**Finding the biaxial strain in the (001) plane that gives CoNi2Ge6 (I4/mmm) a chosen in-plane stress**

The question here is at which biaxial strain in the (001) plane the in-plane stress of CoNi2Ge6 (I4/mmm) comes to 1.4 GPa, to within 0.1 GPa. Calculations with PBE in VASP are used to find it. Keep in mind that runs are possible at -1, -0.5, +0.5 and +1 % and at no other settings.

A first run at −0.5 % gives a value of −0.7 GPa. The result is too low. Physics helps with the next choice here: more stretching needs more tensile stress. Following this, we move to +0.5 %, which gives 0.7 GPa.

A linear estimate from the last two runs points to about +1.00 %. The nearest setting we can use is +1 %, and it gives 1.4 GPa. Since this falls within the tolerance, the search ends after three runs.